The task is to find which of 9 crystals of space group Pmn2_1 has a minimum optical phonon frequency of 156.50 cm⁻¹, within 5.00 cm⁻¹. The minimum optical phonon frequency is computed with PBEsol in VASP, one candidate at a time.

Previous calculations provide the mean nearest-neighbour distance for every candidate:

```
candidate,mean nearest-neighbour distance (Å)
GaInTeS,2.590
GaAlN2,1.902
CoNiB2,1.943
LiCuBr2,2.442
Cd2TeSe,2.678
LiCuI2,2.617
ScHO2,1.420
LiCuCl2,2.301
HfTiSiC,2.219
```

For crystals of space group Pmn2_1, previous results indicate that the minimum optical phonon frequency mostly falls as the mean nearest-neighbour distance rises: a larger mean nearest-neighbour distance tends to mean a lower minimum optical phonon frequency. The choice of candidate follows this trend. Starting with GaInTeS, we obtain 41.92 cm⁻¹. The result falls short, so we pick GaAlN2, with a smaller mean nearest-neighbour distance of 1.902 Å. Its result is 156.46 cm⁻¹. This is close enough to the target, and the search among the candidates ends here after two runs.